Determination of the strain along [001] under uniaxial stress at which NbAsO4 (Pna2_1) attains a specified band gap

The aim is a band gap of 2.612 eV (tolerance 0.004 eV) for NbAsO4 (Pna2_1), to be reached by adjusting the strain along [001] under uniaxial stress. All runs are carried out with GPAW 26.7.0 at the revPBE level. The geometries used here had been relaxed with PBEsol. No settings other than 0, +0.8, +1.6 and +2.4 % are available for runs.

A first calculation is made at 0 %, with the result 2.639 eV. At the outermost setting used in the first run, the value came out too high, which leaves only the settings on one side. Of these, +1.6 % is taken next and gives 2.580 eV.

A straight line through the last two runs reaches the target at about +0.73 %. The nearest available setting, +0.8 %, gives 2.612 eV. With 2.612 eV at +0.8 %, the result lies within the tolerance, and the search ends after three runs.